## Dependence of the pressure of GaSb (zinc blende) on the volume per atom and choice of a working point

For GaSb (zinc blende), the volume per atom is to be found at which the pressure comes to 2.4 GPa ± 0.3 GPa. Each setting is calculated with HSE06 in VASP 6.6.1. We can perform runs at 27.675, 28.625, 28.819, 29.479 and 31.284 Å³, but at no other settings.

A first calculation at 28.819 Å³ returns -0.3 GPa. The present result is too low, and a smaller volume means a higher pressure. This points to 28.625 Å³ as the next setting. There the value comes out at 0.1 GPa. A straight line through the last two runs reaches the target at about 27.51 Å³. The nearest available setting is 27.675 Å³, which gives 2.4 GPa. That is within the tolerance, and no further run is needed.